Dependence of the volume per atom of GeC (zinc blende) on the biaxial strain in the (001) plane

The aim is to find the biaxial strain in the (001) plane at which the volume per atom of GeC (zinc blende) reaches 12.324 Å³, within 0.020 Å³. Calculations with PBEsol in VASP are used to answer this. Calculations are available only at the settings 0, +1, +2 and +3 %.

The search begins at 0 %, where the result is 11.882 Å³. It is established that stretching a crystal usually gives it more volume. Since the value so far is too low, the search moved to +2 %, where the calculation gave 12.187 Å³. A linear estimate from the last two results places the target near +2.9 %. The closest setting that can be used is +3 %, and it yields 12.336 Å³. Since this value is within the tolerance of the target value, no further runs are needed.